At which share of Fe replaced by Al does the maximum atomic spin moment of FeCo (CsCl type) attain 2.794 μB, within a tolerance of 0.003 μB? This question is addressed by PBE calculations in GPAW. Runs could be performed exclusively at 0, 25, 50 and 75 %, and no intermediate settings were considered.

The first run, at 50 %, gives 2.730 μB. The first value is below the target, and a single point cannot show the trend. A run at 25 % therefore follows, giving 2.788 μB. Moving further in the same direction, a run at 0 % is performed, giving 2.795 μB. With this result inside the tolerance, the search is complete after three runs in total. Between the runs, a value of exactly 2.794 μB is expected near 3.6 %.